Goal: find the biaxial strain in the (0001) plane that gives GeTe (R3m) a strain normal to the plane of 0.88 %, to within 0.20 %. Each run is an r2SCAN calculation in GPAW. The available settings are -1.6, -0.8, +0.8 and +1.6 %. No other settings can be run.

At +1.6 %, the first run gives −1.59 %. The current value is too low, and a crystal that is stretched in a plane usually gets thinner across it. We therefore try −0.8 % and get 0.92 %. The result meets the tolerance. We stop here.